This section searches 13 crystals that contain silicon for one whose band gap is 2.154 eV, within 0.200 eV. Each candidate is calculated separately with WC in GPAW 26.7.0. These calculations used structures relaxed in advance with PBEsol. The candidates and their known mean atomic mass are listed below.

| candidate | structure | mean atomic mass (u) |
|---|---|---|
| Au2SiP2 | Cmcm | 96.8 |
| PdPtSi2 | Pmn2_1 | 89.4 |
| ZrTiSi2O8 | Pm | 26.9 |
| Si7SnC8 | P3m1 | 25.7 |
| Na2SiO3 | Cmc2_1 | 20.3 |
| Pd6SiGe2 | P-62m | 90.2 |
| VMnSi2 | P2_1 | 40.5 |
| IrSi | wurtzite | 110.2 |
| Si5GeN8 | I-4 | 23.2 |
| SiO2 | P3_221 | 20.0 |
| Pt2SiO4 | spinel | 68.9 |
| Pd3PtRu2Si3 | Amm2 | 89.0 |
| ZrSi3O8 | C2/m | 25.3 |

In selecting candidates, use was made of the observation that crystals that contain silicon with a higher mean atomic mass mostly have a smaller band gap, according to earlier results.

1. The first calculation, for VMnSi2, yields a band gap of 0.000 eV.
2. To raise the result, a candidate with a lower mean atomic mass is selected: SiO2 (20.0 u), giving 5.808 eV.
3. The straight line through the two latest results indicates a mean atomic mass of about 32.9 u. Among those left, ZrTiSi2O8, at 26.9 u, is nearest. It yields 4.204 eV.

The search ended without a result. On the evidence of the computed values and the rule that guided the selection, the sought crystal would have a mean atomic mass between 26.9 u and 40.5 u, but none of the remaining untried candidates falls within that range. The closest value obtained was that of ZrTiSi2O8, at 4.204 eV.